### Searching crystals that contain antimony for a wanted mean nearest-neighbour distance

I looked for a crystal among 13 crystals that contain antimony with a mean nearest-neighbour distance of 3.0252 Å within 0.0300 Å, calculating one candidate at a time with vdW-DF3-opt1 in Quantum ESPRESSO 7.5.

Below is the mean atomic mass of each candidate, which is already known.

| candidate | structure | mean atomic mass (u) |
|---|---|---|
| Sb2Te3 | P-3m1 | 125.26 |
| GeSb2S4 | I-4m2 | 63.48 |
| Sb2TeSe2 | R3m | 105.81 |
| Ge2Sb2Te5 | P-3m1 | 114.09 |
| Ag3SbO4 | P-43n | 63.67 |
| GaB2SbP2 | P3m1 | 45.84 |
| Cu3SbS4 | I-42m | 55.08 |
| Sb2Se3 | P-3m1 | 96.09 |
| AlIn6Sb7 | R3 | 112.02 |
| Sb2S3 | P-3m1 | 67.94 |
| GeSb2Se4 | I-4m2 | 90.29 |
| AlB2SbP2 | P3m1 | 38.72 |
| InB2SbP2 | P3m1 | 53.36 |

Among crystals that contain antimony, a higher mean atomic mass has mostly gone with a larger mean nearest-neighbour distance in earlier results. That guided the choice here.

I started with AlIn6Sb7. Its mean nearest-neighbour distance comes out as 2.7716 Å. The value is too low, so a higher mean atomic mass is needed. Sb2Te3, at 125.26 u, gives 3.0391 Å. That meets the target of 3.0252 Å, and the search stops after two runs.